From a set of 12 sheets that contain tin, a crystal with a minimum direct gap of 1.041 eV is sought, with a tolerance of 0.070 eV. The minimum direct gap is computed for one candidate at a time using r2SCAN+D3(BJ) in GPAW. For all candidates, the mean nearest-neighbour distance has already been calculated. The values are collected below.

```
candidate                    form  mean nearest-neighbour distance (Å)
GeSn3Se8             single layer                               2.6435
ZrSn2S6                  2 layers                               2.5584
SnSeS      turned 180°, S over Se                               2.6240
HgSnSe2              single layer                               2.6774
CdSnS2                   2 layers                               2.5368
SnF4                     2 layers                               1.9383
CdSnTeSe             single layer                               2.7561
HfSnS4                   2 layers                               2.5452
Sn2TeSe2S            single layer                               2.6788
GeSnSe3S                 2 layers                               2.5390
SnS2                 single layer                               2.5684
PtSnS4                   2 layers                               2.4222
```

Previous calculations on sheets that contain tin show a tendency for the minimum direct gap to be smaller when the mean nearest-neighbour distance is larger. This tendency informs the choice of the next candidate.

The search begins with Sn2TeSe2S. Its minimum direct gap is calculated to be 0.368 eV.

The value lies below the target. The search therefore moves to ZrSn2S6, whose mean nearest-neighbour distance of 2.5584 Å is smaller, and obtains 1.682 eV.

A straight line through the last two results places the target at a mean nearest-neighbour distance of about 2.6171 Å. Of the remaining candidates, SnSeS comes closest, at 2.6240 Å, and gives 1.410 eV.

A linear estimate from the two most recent results puts the target near a mean nearest-neighbour distance of 2.7130 Å. The nearest remaining candidate is HgSnSe2 (2.6774 Å), which yields 0.513 eV.

The straight line through the two latest results reaches the target at a mean nearest-neighbour distance near 2.6460 Å. GeSn3Se8, whose mean nearest-neighbour distance of 2.6435 Å is the closest among those left, gives 0.814 eV.

The search ends without a match. Based on the results so far and the rule that guided the search, the wanted crystal should have a mean nearest-neighbour distance between 2.6240 Å and 2.6435 Å, but none of the remaining candidates falls in that interval. After five runs, the closest result was that of GeSn3Se8, at 0.814 eV.